Out of 11 crystals that contain gallium, one with a volume per atom of 32.536 Å³ is sought, within 0.700 Å³. Each candidate is calculated in turn with r2SCAN in the unnamed plane-wave code. The table below gives the mean atomic mass of each candidate, known in advance.

```
candidate        structure  mean atomic mass (u)
GaTe             rock salt                 98.66
GaInSbN3              I4mm                 58.05
GaBO3                 R-3c                 25.71
Ga3BP3N                 Cm                 40.86
GaAlP2                  Cm                 39.66
Ga6As3PN2             P31m                 58.51
ScAl3Ga2N6            P3m1                 29.12
Al3Ga2InSb4P2           C2                 73.68
GaCuAg5Sn             Amm2                 98.92
GaBi           zinc blende                139.35
ScGaBN3               P3m1                 27.92
```

Previous results for crystals that contain gallium suggest a link: a higher mean atomic mass mostly comes with a larger volume per atom. The choice of candidates follows this.

GaBO3 is calculated first. The result is 8.567 Å³. The result is below the target. A crystal with a higher mean atomic mass is next, GaBi at 139.35 u, and it gives 32.066 Å³. That matches the target of 32.536 Å³, so this is the crystal sought. The search stops here.